**Finding the biaxial strain in the (001) plane at which B4PN3 (Cm) reaches a given minimum direct gap**

I looked for the biaxial strain in the (001) plane at which the minimum direct gap of B4PN3 (Cm) comes to 2.664 eV, within 0.020 eV, using HSE06@PBE in GPAW. Before these calculations, the structures were relaxed with PBEsol, a different method. We can only run the calculations at -1.5, -0.75, 0, +0.75 and +1.5 %.

The first run, at 0 %, gives 2.944 eV.
Too high. One point does not tell which way to move, so the next run is at −1.5 % and gives 2.674 eV.
The result is within the tolerance. The search is finished after two runs.